**Crystals that contain germanium: locating a crystal with a chosen Young's modulus**

Target: a Young's modulus of 264.33 GPa, within 10.00 GPa. Candidates: 14 crystals that contain germanium. Method: PET-OMAD-S in UPET 0.3.1, one candidate per run.

Earlier calculations give the formation energy of each candidate:

```
candidate,structure,formation energy (eV/atom)
Zr2WMoSi4Ge4,Pmm2,-0.35
Mg8GeSn3,Pm-3m,-0.22
Si2GeSn3,Imm2,0.11
NbSi3Ge2C2,Cm,0.05
ZrSiGeC,P3m1,-0.11
Hf5GeN8,F-43m,-1.48
ScVSiGe,Pm,-0.58
GaCu6Ge,Pmm2,-0.08
Ru4Si3Ge,R3,-0.61
Si7GeC8,R3m,-0.18
SiGe3Sn2N8,R-3m,-0.22
Mo6SiGe,Pm-3,-0.29
Si3Ge5SnPb,Cm,0.11
LiBe2Ge2,P4/nmm,-0.03
```

In earlier results for crystals that contain germanium, a lower Young's modulus mostly comes with a higher formation energy. Candidates are chosen with this in mind. A first calculation, for ZrSiGeC, gives 104.07 GPa. Since the value is too low, we try Ru4Si3Ge. Its formation energy of -0.61 eV/atom is lower. The result is 224.31 GPa. Below the target, the search moves to a lower formation energy and takes Hf5GeN8 (-1.48 eV/atom). This gives 257.70 GPa. The tolerance is met. The search is complete after three runs.